**Finding the biaxial strain in the (100) plane at which Nb3AsP2 (C2) has a desired mean nearest-neighbour distance**

Using UPET 0.3.1 with PET-OMAD-S, we searched for the biaxial strain in the (100) plane that brought the mean nearest-neighbour distance of Nb3AsP2 (C2) to 2.541 Å, within a tolerance of 0.001 Å. Only the settings 0, +0.8, +1.6 and +2.4 % were available for the calculations.

At 0 %, the initial run resulted in 2.522 Å. Because stretching a crystal usually moves its atoms apart and the last result was too low, the search proceeded to +1.6 %. This run gave 2.536 Å. A linear estimate based on the last two runs gave about +2.17 %, and the next calculation was made at the nearest setting, +2.4 %. It gave 2.541 Å. The result was accordingly accepted as matching the target of 2.541 Å, and the search was stopped.